## Elastic constant C11 of GaBP2 (P3m1) as a function of biaxial strain in the (0001) plane

We seek the biaxial strain in the (0001) plane at which GaBP2 (P3m1) has an elastic constant C11 of 179.70 GPa, to within 2.00 GPa. The elastic constant C11 is calculated with PBEsol using Quantum ESPRESSO 7.5. Consider only 0, +1, +2 and +3 %, since runs at any other setting are not possible here.

Start with 0 %. The result is 218.24 GPa. At the outermost setting the value is too high. The remaining candidates all lie on one side, and the next is +1 %. This run gives 204.68 GPa. From the last two runs, a linear estimate gives +2.8 %. The run at the nearest setting, +3 %, yields 178.51 GPa. Since this agrees with the target 179.70 GPa within the tolerance, the search stops here.